Goal for Sb2Te3 (R-3m): find the shear strain between [11-20] and [1-100] at which its band gap reaches 0.43 eV, within 0.01 eV. We calculate this with M06-SX in VASP. Structures come from an earlier relaxation with HSE06+D3. The available settings are limited to 0, +1.2, +2.4 and +3.6 %, and the answer must be sought among these.

Starting point 0 %, result 0.53 eV. Since the first run already used an extreme setting and its value was too high, the search can only move one way. +1.2 % is next and gives 0.52 eV. Right direction, not far enough yet. Next is +2.4 %: 0.47 eV. From a straight line through the two latest results, the target should be near +3.4 %. At +3.6 %, the closest option, the result is 0.41 eV. Between +2.4 % and +3.6 %, which sit next to each other among the available settings, the result passes through 0.43 eV, but neither run lands within the tolerance. We keep +3.6 % as the closest, at 0.41 eV. Drawing a straight line between the two gives about +3.2 % for the target.